Reaching a chosen film height in GeSnSb4Te8 (single layer) by adjusting strain along the line at right angles to a shortest lattice vector under uniaxial stress

At which strain along the line at right angles to a shortest lattice vector under uniaxial stress does the film height of GeSnSb4Te8 (single layer) reach 11.09 Å, within 0.01 Å? To answer this, calculations with PET-OMat-S in UPET are run at several settings. A run is possible at each of -1.6, -0.8, 0, +0.8 and +1.6 %, and these are the only settings we can use.

Starting at 0 %, we obtain 11.18 Å. The value so far lies above the target. Since one run cannot show the direction to go, we try −1.6 % next and obtain 11.27 Å. Drawing a straight line through the two latest results, we expect the target near +1.60 %. We therefore run at +1.6 %, the closest setting available, and obtain 11.09 Å. That is within the tolerance around the target of 11.09 Å, which brings the search to an end.